Matching a wanted ionisation energy with one of the films with (100) faces

We look for an ionisation energy of 4.35 eV, within 0.10 eV, among 14 films with (100) faces, calculating one candidate at a time with r2SCAN+rVV10 in VASP 6.6.1. All structures had first been relaxed with a separate method, PBEsol.

Earlier calculations give the band gap of each candidate:

| candidate | crystal structure | film | band gap (eV) |
|---|---|---|---|
| PbSnS2(100) | C2/m | 20.6 Å | 0.6 |
| YbH2(100) | Pnma | 11.3 Å | 3.5 |
| Bi2Se3(100) | Pnma | 5.8 Å | 1.3 |
| MgZn4S5(100) | I-4 | 4.3 Å | 2.5 |
| HfTiO4(100) | C2 | 9.7 Å | 3.5 |
| SiSn(100) | Ama2 | 6.3 Å, H-capped | 1.5 |
| TiO2(100) | C2/m | 11.7 Å | 3.2 |
| Ga2O3(100) | C2/m | 17.9 Å | 2.9 |
| Mg4CdS5(100) | I-4m2 | 4.0 Å | 3.4 |
| GeTe(100) | – | 12 Å, Ge at the surface | 0.4 |
| SnO2(100) | rutile | 11.9 Å | 2.0 |
| Pb4TeSe2S(100) | I4/mmm | 12.3 Å | 0.9 |
| MgHg4Te5(100) | I-4m2 | 4.6 Å | 1.6 |
| BaTe3(100) | P-42_1m | 15.8 Å | 1.1 |

Earlier results show a rule for films with (100) faces: if the band gap is larger, the ionisation energy is mostly higher too. The choice follows this rule.

The calculation for YbH2(100), the first candidate, gives 5.76 eV. To come down, we choose MgZn4S5(100), whose band gap is smaller, at 2.5 eV. Its result is 6.64 eV. The result for MgZn4S5(100) moved away from the target, against the rule of thumb, so band gap is not all that counts. We continue the search. To come down, we choose PbSnS2(100), whose band gap is smaller, at 0.6 eV. Its result is 4.30 eV. This is the crystal we were looking for.